Screening films that contain tin for a target electron affinity

The question is which of 12 films that contain tin reaches an electron affinity of 3.884 eV within 0.090 eV. Calculations with r2SCAN in VASP address one candidate at a time.

For each candidate, the mean nearest-neighbour distance is already available from earlier calculations. Values are listed below.

| candidate | crystal structure | film | mean nearest-neighbour distance (Å) |
|---|---|---|---|
| SnS2(110) | I-42d | 13.6 Å | 2.37 |
| CdSnAs2(110) | I-42d | 4.3 Å | 2.56 |
| HfSnO4(100) | Cmmm | 13.5 Å | 2.02 |
| GeSn2N4(010) | P2_1/m | 8.3 Å | 1.90 |
| MgSnAs2(110) | I-42d | 10.8 Å | 2.58 |
| Sn3N4(10-10) | P6_3/m | 7.6 Å | 2.01 |
| Sn2Pb3Se4S(11-20) | R3m | 6.4 Å | 2.69 |
| SnPb2Te2Se(100) | Imm2 | 4.4 Å | 2.88 |
| PbSnS2(010) | Amm2 | 6.1 Å | 2.54 |
| Sn3TeSe2(11-20) | P-3m1 | 8.7 Å | 2.80 |
| TiSnS4(110) | Imma | 7.5 Å | 2.39 |
| Mg3SnPb2Se6(010) | C2/m | 12.4 Å | 2.68 |

Guide for the choice: in earlier results on films that contain tin, those with a larger mean nearest-neighbour distance mostly had a smaller electron affinity.

MgSnAs2(110) is calculated first: 4.336 eV. Above target. Sn2Pb3Se4S(11-20), whose mean nearest-neighbour distance is larger at 2.69 Å, gives 3.864 eV. This crystal is the one sought. Search complete.